### Setting the density of states near the Fermi level of WMo2 (CdI2 type) by thickness of a film with (10-10) faces

Target: a density of states near the Fermi level of 1.08 states/eV per atom for WMo2 (CdI2 type), tolerance 0.02 states/eV per atom. Variable: thickness of a film with (10-10) faces. Calculations: LDA in GPAW 26.7.0. Only the settings 3.8, 7.6, 11.5 and 15.3 Å can be run.

Starting at 15.3 Å, the calculation gives 0.64 states/eV per atom. First run at an extreme setting: value too low. Remaining settings are all on one side. Next run: 11.5 Å, result 0.70 states/eV per atom. Correct direction, insufficient step. Next: 7.6 Å. Result: 0.88 states/eV per atom. Continuing in the same direction, the run at 3.8 Å gives 1.09 states/eV per atom. The result meets the target of 1.08 states/eV per atom within tolerance. The search ends after four runs.